At which biaxial strain in the (100) plane does the volume per atom of WO2F2 (Pmc2_1) reach 20.2 Å³, within 0.1 Å³? We answered this with calculations using rev-vdW-DF2 in VASP. The available runs are restricted to -2, -1, 0, +1 and +2 %, and intermediate settings were not computed.

Starting at +1 %, we obtain 19.9 Å³. It is known that stretching a crystal usually gives it more volume. As the value so far is too low, the search turned to +2 %, where the result was 20.2 Å³. The target, 20.2 Å³, is thus reached within the tolerance after two runs, and the search ends.